The volume per atom of BeTe (zinc blende) should come to 22.08 Å³, within 0.03 Å³. Calculations in the unnamed code with r2SCAN show at which uniaxial strain along z this happens. Runs are possible only at -3, -2.5, -2, -1.5, -1, -0.5 and 0 %.

Starting at 0 %, the calculation returns 22.63 Å³. Because stretching a crystal usually gives it more volume, a value that is too high calls for a step toward -0.5 %. That run yields 22.51 Å³. The linear estimate from the last two runs is about -2.29 %. We run at -2.5 %, the closest available setting, and get 22.06 Å³. This meets the target of 22.08 Å³ within the tolerance, and the search stops.